The aim is to find the biaxial strain in the (10-10) plane at which the volume per atom of GaIn3N4 (P6_3mc) reaches 14.26 Å³, within 0.03 Å³. Calculations with LDA in VASP answer this. Runs were possible only at the settings -1, 0, +1 and +2 %.

The first run, at +2 %, gives 14.32 Å³. The value obtained so far is too high. Since stretching a crystal usually gives it more volume, the search moves to +1 %. This run gives 14.16 Å³. The target of 14.26 Å³ is not reached within the tolerance by any available setting. It lies between the results of the neighbouring settings +1 % and +2 %. The nearer result is 14.32 Å³, obtained with +2 %. A linear estimate places the target at about +1.6 %.